Matching a desired mean nearest-neighbour distance within crystals of space group C2/m

From a pool of 13 crystals of space group C2/m, one candidate at a time is calculated with PBEsol in Quantum ESPRESSO, with the goal of finding a mean nearest-neighbour distance of 2.130 Å to within 0.030 Å.

The table below lists the previously known mean atomic mass of each candidate.

\begin{tabular}{lr}
\hline
candidate & mean atomic mass (u) \\
\hline
Sc5In2N7 & 39 \\
TaWSi2Ge2 & 94 \\
ZrHfV4N6 & 46 \\
Co3RuSi8 & 42 \\
Ti2CN & 30 \\
Fe4Ni3Pt & 74 \\
Nb4C3N2 & 48 \\
Cu2P2O7 & 27 \\
Mg2Zn2SiGeS8 & 38 \\
Al6Ni5Pd & 47 \\
Sb4Te3Se3 & 111 \\
Ba2LaTaO6 & 69 \\
Hf5SnN6 & 91 \\
\hline
\end{tabular}

The choice of candidates is guided by the observation, from earlier results for crystals of space group C2/m, that a higher mean atomic mass tends to coincide with a larger mean nearest-neighbour distance.

Sb4Te3Se3 is calculated first and gives 2.886 Å. The result is above the target, so ZrHfV4N6, with a lower mean atomic mass of 46 u, is calculated next and gives 2.031 Å. A linear estimate based on the two latest results gives a mean atomic mass of about 54 u. The closest remaining crystal, Nb4C3N2 (48 u), yields 2.127 Å. This crystal thus satisfies the target, and the search ends after three runs in total.